Finding the biaxial strain in the (110) plane that gives AuPt (P4/mmm) a chosen volume per atom

The aim is to find the biaxial strain in the (110) plane at which the volume per atom of AuPt (P4/mmm) reaches 16.188 Å³, within 0.007 Å³. Calculations with r2SCAN+rVV10 in VASP answer this. Runs could be carried out at -1, -0.5, 0, +0.5 and +1 % and at no other setting.

The initial setting is 0 %. It gives 16.221 Å³. It is known that stretching a crystal usually gives it more volume. With the current value too high, this fixes the side on which the next setting lies. The run at −0.5 % gave 16.189 Å³. With 16.189 Å³ at −0.5 %, the target is reached. This took two runs.